Which of 15 films with (111) faces has an electron affinity of 0.830 eV, within 0.100 eV? Calculations in Quantum ESPRESSO with PBEsol answer this, one candidate after another.

For each candidate, earlier calculations provide the band gap. The table collects these values.

| candidate | crystal structure | film | band gap (eV) |
|---|---|---|---|
| Li2O(111) | – | 13 Å, Li at the surface | 3.066 |
| Ge(111) | diamond | 16.4 Å, H-capped | 0.245 |
| Ca2OsH6(111) | Fm-3m | 12.4 Å | 2.687 |
| Ge3H(111) | – | 10 Å, H-capped, H at the surface | 0.416 |
| Si3H(111) | – | 10 Å, H-capped, H at the surface | 1.014 |
| C(111) | diamond | 12.3 Å, H-capped | 2.746 |
| MoO2(111) | – | 8 Å, O at the surface | 0.156 |
| Na2PtH6(111) | Fm-3m | 12.5 Å | 3.619 |
| CaBrCl(111) | – | 8 Å, Br at the surface | 4.877 |
| Na2O(111) | – | 13 Å, Na at the surface | 1.679 |
| BaCl2(111) | fluorite | 16.7 Å | 5.452 |
| Cs2SnI6(111) | Fm-3m | 6.7 Å | 0.560 |
| Rb2Se(111) | antifluorite | 13.8 Å | 1.787 |
| Cs2SnCl6(111) | Fm-3m | 17.9 Å | 2.696 |
| Si3Br(111) | – | 9 Å, H-capped, Br at the surface | 0.757 |

We use a rule from earlier results for films with (111) faces. In these crystals, the electron affinity mostly falls as the band gap rises. So a larger band gap points to a smaller electron affinity.

The first candidate is Rb2Se(111). Its electron affinity comes out at 1.309 eV. The value is too high. We therefore choose a crystal with a larger band gap. That crystal is Ca2OsH6(111), with 2.687 eV. It gives 1.202 eV. The result is too high. The search moves to a larger band gap. The next candidate is Li2O(111), at 3.066 eV. It yields 0.899 eV. This crystal meets the target within the tolerance. No further candidates are needed.